For BaSrHf2O6 (P4/mmm) I looked for the pressure that gives a lattice parameter c of 8.275 Å, accepting a deviation of up to 0.008 Å. The calculations were done with PBE in VASP 6.6.1. Only the following settings can be run: 0, 2.5, 5, 7.5 and 10 GPa.

My first setting was 0 GPa, which gives 8.339 Å.

It is known that pressure usually shortens the lattice parameters. The value I have is too high, so I stepped to 2.5 GPa on the appropriate side and obtained 8.297 Å.

Since the change went the right way but fell short, the next setting is 5 GPa, further along. Result: 8.258 Å.

Conclusion: no available setting gives 8.275 Å within tolerance. The results for 2.5 GPa and 5 GPa, which sit next to each other, fall on either side of it. 5 GPa comes closest with 8.258 Å. Interpolating linearly between the two, I expect the target at about 3.9 GPa.